## Finding a target work function among films that contain oxygen

This memo tracks a search through 15 films that contain oxygen for a work function of 3.4 eV, within 0.1 eV. Each candidate is run separately with PBE in VASP.

We already have the mean nearest-neighbour distance of every candidate from earlier calculations. The table sums it up.

| candidate | crystal structure | film | mean nearest-neighbour distance (Å) |
|---|---|---|---|
| NaCoO2(11-20) | R-3m | 4.4 Å | 1.98 |
| TaPO(010) | P2_1/c | 11.4 Å | 2.08 |
| TiIrO4(010) | Cmmm | 9.8 Å | 1.95 |
| TiWO4(100) | I-4m2 | 5.9 Å | 1.87 |
| CrO2(100) | P4_2/mnm | 11.1 Å | 1.86 |
| MgZn2CdO4(010) | Amm2 | 8.0 Å | 1.86 |
| Ta3WO8(010) | Cmmm | 7.1 Å | 1.97 |
| Sr2CuO3(100) | Immm | 5.3 Å | 2.09 |
| CoPtO2(11-20) | R-3m | 5.7 Å | 1.90 |
| ZnTeO4(100) | Pnma | 14.6 Å | 1.91 |
| CuAgO2(010) | C2/m | 8.5 Å | 1.95 |
| SnSiO4(100) | C2 | 5.0 Å | 1.74 |
| CoSbO4(100) | I-4m2 | 7.8 Å | 1.92 |
| TaWCO(11-20) | P3m1 | 9.1 Å | 1.98 |
| Ti3S2O(10-10) | – | 8 Å, O at the surface | 2.30 |

Among films that contain oxygen, those with a larger mean nearest-neighbour distance mostly have a smaller work function, judging by earlier results. That shapes which candidate we try.

The first candidate is SnSiO4(100), and its work function comes out at 7.1 eV. Above target, so on to Sr2CuO3(100), where the mean nearest-neighbour distance is larger (2.09 Å). It gives 3.4 eV. That matches the target of 3.4 eV, and the search ends with this crystal.